The question here is at which biaxial strain in the (0001) plane the density of GeO2 (P3_121) comes to 4.359 g/cm³, to within 0.020 g/cm³. Calculations with r2SCAN in the unnamed code are used to find it. The settings open to us are limited to -3, -1.5, 0, +1.5 and +3 %, so only these can be considered.

Our starting point is 0 %. There the result is 4.262 g/cm³.

The result is too low. Physics helps with the next choice here: stretching a crystal usually lowers its density. Following this, we move to −1.5 %, which gives 4.363 g/cm³.

The run at −1.5 % gives 4.363 g/cm³, close enough to 4.359 g/cm³, and the search ends after two runs.